Setting the biaxial strain in its plane to reach a chosen mean nearest-neighbour distance in GeSb2Te4 (single layer)

The aim is to find the biaxial strain in its plane that gives GeSb2Te4 (single layer) a mean nearest-neighbour distance of 2.9538 Å, to within 0.0020 Å. We run calculations with PBEsol in VASP 6.6.1 to find it. The runs are limited to -2, -1, 0, +1 and +2 %.

The first result, at 0 %, is 2.9494 Å. The result was too low, so the setting had to change. From physics, stretching a crystal usually moves its atoms apart. This points to +2 %, which gave 2.9696 Å. The target falls between the runs at 0 % and +2 %. The next run is at +1 %, in between. It gives 2.9595 Å. The search ends without a match. The target is 2.9538 Å. The results for 0 % and +1 % lie on either side of it, but neither is close enough. The best is 0 %, which gave 2.9494 Å. Linear interpolation puts the target at about +0.4 %.